# Dependence of the volume per atom of CoCuAg2 (P-6m2) on the biaxial strain in the (0001) plane

At what biaxial strain in the (0001) plane does the volume per atom of CoCuAg2 (P-6m2) come to 14.702 Å³, within 0.010 Å³? To find out, calculations were run with PBE in Quantum ESPRESSO 7.5. Calculations are available only at the settings -0.5, 0, +0.5 and +1 %.

The search begins at 0 %, where the result is 14.791 Å³. At this stage the value was too high. It is known that stretching a crystal usually gives it more volume. The search therefore turned to -0.5 %, and the result was 14.709 Å³. That result is within the tolerance, and the search is complete after two runs.